Finding the strain along [0001] under uniaxial stress that gives BaAgAs (P6_3/mmc) a chosen volume per atom

Which strain along [0001] under uniaxial stress gives BaAgAs (P6_3/mmc) a volume per atom of 27.64 Å³, within 0.03 Å³? We find out by calculation with SevenNet-l3i5+D3(BJ) in SevenNet 0.13.0. Only the settings -1.5, -0.75, 0, +0.75 and +1.5 % are open to us.

First run: at 0 %, the result is 27.37 Å³. So far the value is too low. We know that stretching a crystal usually gives it more volume. The search therefore moves to +1.5 %. The result is 27.63 Å³. This meets the target within the tolerance. The search took two runs.